Finding the biaxial strain in the (001) plane that gives ZrHf3O8 (P-42m) a chosen density

The question is which biaxial strain in the (001) plane brings the density of ZrHf3O8 (P-42m) to 9.561 g/cm³, within 0.020 g/cm³. Calculations with PBEsol in VASP answer it. The available settings are -0.5, 0, +0.5 and +1 %. No others can be run.

First setting: 0 %. Result: 9.610 g/cm³. So far the result is too high. Since stretching a crystal usually lowers its density, the next setting is +1 %. It gave 9.460 g/cm³. Fitting a straight line to the last two points puts the target at about +0.33 %. The run at +0.5 %, the nearest option, gives 9.534 g/cm³. The search finds no suitable setting. 0 % and +0.5 % are adjacent, and 9.561 g/cm³ lies between their results. Both miss the tolerance. The best of the two is +0.5 %, at 9.534 g/cm³. A linear estimate places the target at about +0.32 %.